Finding the biaxial strain in the (001) plane that gives CoIrSi2 (P2_1) the wanted volume per atom

At which biaxial strain in the (001) plane does the volume per atom of CoIrSi2 (P2_1) reach 12.16 Å³, within 0.02 Å³? We answer this with calculations using PBEsol in GPAW 26.7.0. For this question, the runs are limited to 0, +1.2, +2.4 and +3.6 %. Other settings cannot be computed here.

For a start, we try +2.4 %, which gives 12.29 Å³.

The current result is too high. We can use what we know, namely that stretching a crystal usually gives it more volume, to pick +1.2 % as the next setting. It gives 12.16 Å³.

Good, that lies within the tolerance of the target value. The search ends here.